Among 10 crystals of three elements, one with a band gap of 3.64 eV, within 0.05 eV, is sought. Calculations use vdW-DF in SIESTA, for one candidate at a time. A separate relaxation with PBEsol gave the crystal structures used here. We already know the mean atomic mass of every candidate. The values are listed here.

```
candidate,structure,mean atomic mass (u)
Ti2ZnPd,P4/mmm,66.9
ScAlN2,C2/m,25.0
Na3LiS4,P-6m2,25.5
ScAlO3,Pnma,24.0
TiNbO4,Cmmm,34.1
NbRuN2,P-6,55.5
Sc2AlN3,P-3m1,26.5
AlGaSe3,Cm,66.7
NbAl10W,P312,45.5
ZnTlPt2,P4/mmm,165.0
```

Earlier work on crystals of three elements shows a trend. A higher mean atomic mass mostly comes with a smaller band gap. The next candidate is chosen with this in mind.

ZnTlPt2 is calculated first. It gives 0.00 eV. The result is too low. We turn to a lower mean atomic mass and choose Sc2AlN3 (26.5 u). It yields 0.50 eV. Since the result is too low, ScAlO3 comes next. Its mean atomic mass of 24.0 u is lower. The calculation gives 3.63 eV. This meets the target of 3.64 eV, so the search ends here.